Target: a density of 10.443 g/cm³, within 0.300 g/cm³, among 9 crystals of space group P6_3/mmc. Candidates are computed in turn with revPBE in VASP. The table gives the known mean atomic mass for every candidate.

| candidate | mean atomic mass (u) |
|---|---|
| Ni | 58.69 |
| Ag | 107.87 |
| Y | 88.91 |
| Li | 6.94 |
| Si | 28.09 |
| Pb | 207.20 |
| In | 114.82 |
| As | 74.92 |
| Zr | 91.22 |

For crystals of space group P6_3/mmc, earlier results suggest that the density is mostly higher where the mean atomic mass is higher, so the choice follows the mean atomic mass. The first candidate, As, gives 6.347 g/cm³. Since the result falls short of the target, the next candidate is chosen with a higher mean atomic mass. This is In, with a mean atomic mass of 114.82 u, and its calculation yields 6.706 g/cm³. To go up, the next choice is Pb, whose mean atomic mass of 207.20 u is higher. It gives 10.469 g/cm³. That matches the target of 10.443 g/cm³, so this is the crystal sought, found after three runs.